**The minimum direct gap of crystals of space group Pm: locating a crystal with a wanted value**

The task is to find which of 10 crystals of space group Pm has a minimum direct gap of 0.75 eV, within 0.04 eV. For this, the minimum direct gap of one candidate after another is calculated with LAK, using VASP 6.6.1. The structures were not relaxed in these calculations. They had already been relaxed with rev-vdW-DF2.

Each candidate has a known mean atomic mass, and these values are listed in the following table.

```
candidate  mean atomic mass (u)
Ge4TeSe2S                    76
Ge8Se7S                      73
GeSnSeS                      76
Sn4TeSe2S                    99
GePbSeS                      98
Ge3SnSe4                     82
Ge3SnS4                      58
Pb4TeSe2S                   143
Ge3SnTe4                    106
Ge3SnO4                      50
```

In earlier results for crystals of space group Pm, crystals with a higher mean atomic mass mostly showed a smaller minimum direct gap. Candidates are therefore picked with this trend in mind.

First, Ge3SnSe4 is calculated, and a value of 1.20 eV is found.

The value is too high. The next candidate is therefore Ge3SnTe4, whose mean atomic mass of 106 u is higher, and 0.50 eV is found for it.

By a linear estimate through the last two points, a mean atomic mass of about 97 u would be needed. Of the candidates not yet calculated, GePbSeS comes nearest, at 98 u, and its result is 0.72 eV.

The crystal that was sought has thus been found.